**Which strain along [110] under uniaxial stress gives AgSbSe2 (P4/mmm) the mean nearest-neighbour distance we want**

The question here is at which strain along [110] under uniaxial stress the mean nearest-neighbour distance of AgSbSe2 (P4/mmm) reaches 2.8703 Å, within 0.0020 Å. We answer it with PET-OMat-S calculations in UPET. Runs can only be done at the following settings: -0.75, 0, +0.75 and +1.5 %.

Starting at -0.75 %, we get 2.8749 Å. With the first run at one end of the range and its value too high, the remaining choices all lie on one side. Running 0 % gives 2.8670 Å. So the target of 2.8703 Å is bracketed by two neighbouring settings, -0.75 % and 0 %, without either being close enough. The closest result is 2.8670 Å, for 0 %. A linear estimate between the two puts the crossing at about -0.31 %.